I want to know at what pressure the band gap of GaInCu2O4 (C2/m) comes to 2.710 eV, within 0.010 eV, and I determine this from PBE0 calculations run in the unnamed plane-wave code. Structural relaxation was done separately, with r2SCAN, before the calculations reported here. I can run the calculation at 0, 2.5, 5 and 7.5 GPa and at no other setting.

At 5 GPa the result is 2.778 eV. Too high. A single run gives no direction, so I added a run at 7.5 GPa and got 2.845 eV.

The straight line through the last two results meets the target at about 2.5 GPa. At 2.5 GPa, the closest setting, the result is 2.706 eV. That is within tolerance, so I stopped there.